### Search among crystals of space group P3m1 for a given Debye temperature

The aim is to find which of 8 crystals of space group P3m1 has a Debye temperature of 574.42 K, within 20.00 K. The Debye temperature is calculated with PET-OMAD-S in UPET 0.3.1, one candidate at a time. Known values of the mean atomic mass for the candidates:

| candidate | mean atomic mass (u) |
|---|---|
| Zr2TaC2N | 66.9 |
| Ca2Mg4Bi3Sb | 92.6 |
| In2CS | 68.4 |
| Al2InSb3 | 89.0 |
| ZnCd2TeS2 | 80.3 |
| Zr3Hf3Al6C10 | 49.6 |
| Al2B6AsP7 | 25.7 |
| BeCd2Se3 | 78.5 |

Earlier results for crystals of space group P3m1 show that those with a higher mean atomic mass mostly have a lower Debye temperature, which guides the choice.

1. The search begins with BeCd2Se3, at 214.79 K.
2. Too low, so we move to a lower mean atomic mass: Zr3Hf3Al6C10, with 49.6 u, gives 664.54 K.
3. This is too high, so a crystal with a higher mean atomic mass is next: Zr2TaC2N, at 66.9 u. It gives 581.73 K.

This lies within tolerance, so this crystal is the one sought.